# Matching a required ionisation energy within films with (001) faces

The search covers 8 films with (001) faces. Ionisation energy is calculated successively with PBEsol in SIESTA 5.4.2 until a value within 0.07 eV of 6.69 eV is found. Values of the band gap, known from earlier calculations, are:

```
candidate      crystal structure    film  band gap (eV)
CdBiS2Cl(001)               Pnma  18.8 Å            0.9
TaCuS3(001)                 Pnma   5.8 Å            0.4
K4NaCl5(001)                I4/m   9.2 Å            5.3
AlGaO3(001)                 C2/m  11.1 Å            1.8
HfGeO4(001)               I4_1/a  10.5 Å            3.7
NaClO4(001)                 Cmcm   7.1 Å            5.8
YNbO4(001)                  P2/c   7.9 Å            3.5
CsReO4(001)             I4_1/amd  11.0 Å            4.1
```

Earlier results for films with (001) faces show that those with a larger band gap mostly have a higher ionisation energy. This guides the choice of candidates. CsReO4(001) is calculated first. Result: 7.14 eV. Too high. Next candidate with a smaller band gap: YNbO4(001) (3.5 eV), result 7.07 eV. The value is too high. AlGaO3(001), whose band gap is smaller at 1.8 eV, is calculated next and gives 6.70 eV. This is the crystal being searched for, and the search ends.